## Among crystals of space group P3m1 that contain platinum, one with the right shear modulus

The search covers 16 crystals of space group P3m1 that contain platinum, looking for one with a shear modulus of 74.7 GPa, within 2.0 GPa. Each candidate is calculated separately with EAM in LAMMPS.

Each candidate's volume per atom has been calculated before. The values are as follows.

| candidate | volume per atom (Å³) |
|---|---|
| Al2NiCuPt | 14.637 |
| CoPdPt | 13.634 |
| Co3NiPt | 12.723 |
| Fe3Co10Pt | 11.443 |
| Fe2Co7Pt | 11.549 |
| Fe3NiPdPt | 12.114 |
| Cu3AgPt2 | 13.451 |
| FeNiPt2 | 12.919 |
| Co5Ni4Pt | 11.396 |
| CoNiPt | 12.212 |
| Co3PdPt2 | 13.183 |
| Al6NiCuPt2 | 15.841 |
| FeCoNi9Pt | 11.058 |
| CuAgPt | 14.372 |
| Fe3Ni2Pt | 11.481 |
| FeNiPt | 12.133 |

The search is guided by earlier results for crystals of space group P3m1 that contain platinum, in which a larger volume per atom usually came with a lower shear modulus. For FeNiPt, the first candidate, the result is 47.6 GPa. The result is too low. Aiming higher, we pick a candidate with a smaller volume per atom, namely FeCoNi9Pt with 11.058 Å³, and obtain 75.2 GPa. That is close enough to the target to end the search, after two runs, with this crystal.